## Finding the biaxial strain in the (0001) plane that gives Ge3Sn (P-6m2) a chosen volume per atom

Our task is to find the biaxial strain in the (0001) plane for which the volume per atom of Ge3Sn (P-6m2) comes to 27.0 Å³, allowing a deviation of 0.1 Å³. The calculations are done with GFN1-xTB in tblite 0.8.0. The available settings are -2, -1, 0, +1 and +2 %. Any answer therefore has to be one of these values.

A first run at 0 % returns 26.4 Å³. The result so far is too low. Since stretching a crystal usually gives it more volume, the next setting should lie on the side that corrects this, so we ran +2 %, which gave 27.0 Å³. The value is within the tolerance, which completes the search after two runs.